The aim is to find, among 12 crystals of space group Pmm2, one with a density of 3.426 g/cm³ (tolerance 0.200 g/cm³). Candidates are calculated one by one using vdW-DF-C09 in SIESTA.

For reference, the mean atomic mass of every candidate is given below.

```
candidate   mean atomic mass (u)
NbMo3S8                       53
ZrHfSO3                       58
Nb3AlRhMo3                    87
TiAlNi6                       53
AlBSbN                        43
InBSbN                        65
GaBSbN                        54
Co2NiCu                       60
GaB3SbN3                      33
BaSrZrTiO6                    46
Ti2WMoSi4                     61
InB3SbN3                      39
```

Earlier results for crystals of space group Pmm2 show that those with a higher mean atomic mass mostly have a higher density, and this guided the choice of candidates.

Starting with InBSbN, the calculated density is 5.935 g/cm³.

The value is above the target, so BaSrZrTiO6 is chosen for its lower mean atomic mass of 46 u. Its result is 5.692 g/cm³.

As the result exceeds the target, the next candidate has a lower mean atomic mass. InB3SbN3 (39 u) yields 3.449 g/cm³.

The result for InB3SbN3, 3.449 g/cm³, satisfies the target, and the search ends after three runs.